Our aim is a volume per atom of 12.79 Å³ for CoCu4IrWMo (Amm2), within 0.01 Å³, by choosing the biaxial strain in the (001) plane. We find the right setting through PBEsol calculations done with VASP 6.6.1. We are restricted here to a fixed set of settings, namely -1, -0.5, 0, +0.5 and +1 %.

Our starting point is 0 %. There the result is 12.73 Å³.
The result is too low. Physics helps with the next choice here: stretching a crystal usually gives it more volume. Following this, we move to +0.5 %, which gives 12.78 Å³.
That lies close enough to the target of 12.79 Å³, and the search is complete after two runs.